This search covers 11 point defects in crystals that contain hafnium. The goal is a change in volume per atom of -1.33 %, within 0.10 %. Each candidate is calculated in turn with PBE+D3(BJ) in GPAW.

Earlier calculations give the distance to the site's neighbours for every candidate. They are listed here.

| candidate | crystal structure | defect | mean distance to neighbours (Å) |
|---|---|---|---|
| HfSnSe4 | P-3m1 | Sb-doped, cell of 24 atoms | 2.75 |
| HfWS4 | P-6m2 | 6.25% P | 2.57 |
| Hf2Se3S | P3m1 | Bi-doped, cell of 24 atoms | 2.99 |
| Hf2TiS6 | C2/m | Bi-doped, cell of 36 atoms | 2.74 |
| Hf5Se2S8 | P-3m1 | As-doped, cell of 45 atoms | 2.68 |
| ZrHf3SeS7 | Cm | V-doped, cell of 24 atoms | 2.43 |
| ZrHfSeS3 | P3m1 | I-doped, cell of 24 atoms | 2.94 |
| Hf2SeS3 | P3m1 | Nb-doped, −1.5% biaxial strain in the (0001) plane, cell of 24 atoms | 2.50 |
| ZrHf3Se3S5 | Pm | P-doped, cell of 24 atoms | 2.54 |
| ZrHf3Se4S4 | P3m1 | Cl-doped, cell of 36 atoms | 2.69 |
| ZrHf3Se5S3 | P3m1 | Bi-doped, cell of 36 atoms | 2.81 |

Among point defects in crystals that contain hafnium, a larger distance to the site's neighbours usually goes with a larger change in volume per atom. The search uses this to pick the next candidate.

For Cl-doped ZrHf3Se4S4, the first candidate, the change in volume per atom is -0.14 %.

This lies above the target. Next is HfWS4 with 6.25% P, whose distance to the site's neighbours is smaller, at 2.57 Å. Its result is -0.71 %.

By a straight line through the last two results, the target lies near a distance to the site's neighbours of 2.44 Å. The next candidate is V-doped ZrHf3SeS7, with 2.43 Å. It gives -2.97 %.

From a straight line through the last two results, the distance to the site's neighbours should be about 2.53 Å. P-doped ZrHf3Se3S5, with 2.54 Å, is the nearest one left. It gives -1.26 %.

This crystal reaches -1.33 % within the tolerance. The search stops here.